# Finding the thickness of a film with (11-20) faces at which BaSi2 (P6/mmm) has the desired surface energy

This search concerns BaSi2 (P6/mmm): which thickness of a film with (11-20) faces brings its surface energy to 0.613 J/m², within 0.009 J/m²? Each run is a calculation with PBEsol in Quantum ESPRESSO 7.5. Only the settings 4.1, 6.2, 8.2 and 10.3 Å are available for runs.

At 8.2 Å, the first calculation yields 0.513 J/m². Since the result lies below the target and the direction is not yet known, a second run is made at 4.1 Å, giving 0.667 J/m². With the target between the values at 4.1 Å and 8.2 Å, the next setting is 6.2 Å. It yields 0.610 J/m². Since this is within the tolerance, the search is closed, having taken three runs in total.